For FeNiPt2 (Pmmm), the question is which strain along [001] under uniaxial stress gives a transverse strain of 0.71 % within 0.07 %. Each run is a PBEsol calculation in VASP. The answer is limited to the computed settings, which are -2.4, -1.2, +1.2 and +2.4 %.

At +2.4 %, the starting point, the result is −0.75 %. The value so far is too low. Since a crystal that is stretched in one direction usually shrinks across it, the next run uses −1.2 %, which gives 0.37 %.

A straight line through the last two runs reaches the target at about −2.3 %. The nearest available setting, −2.4 %, gives 0.71 %. With this run the target of 0.71 % is reached within the tolerance, after three runs in all.

The table that follows lists each run described above, in order.

```
strain (%)  transverse strain (%)
2.4                         −0.75
−1.2                         0.37
−2.4                         0.71
```